In this example, the pressure is sought at which the volume per atom of CdH6C2 (P2_1/c) reaches 8.15 Å³, within 0.10 Å³. The question is answered by calculations with r2SCAN+D4+SOC in the unnamed plane-wave code. It should be kept in mind that runs are possible at 0, 2, 4 and 6 GPa and at no other settings.

To begin with, a calculation is made at 0 GPa. It gives 10.14 Å³. The result obtained so far is too high. This can be corrected by using the fact that pressure lowers the volume per atom. On that basis 2 GPa is chosen, giving 8.85 Å³. If a straight line is drawn through the last two results, the target is reached at about 3.1 GPa. The run is made at the nearest available setting, 4 GPa, and gives 8.20 Å³. This is within the tolerance, so the search is complete.

The table below summarises the runs described above, listed in the order in which they were performed.

| pressure (GPa) | volume per atom (Å³) |
|---|---|
| 0 | 10.14 |
| 2 | 8.85 |
| 4 | 8.20 |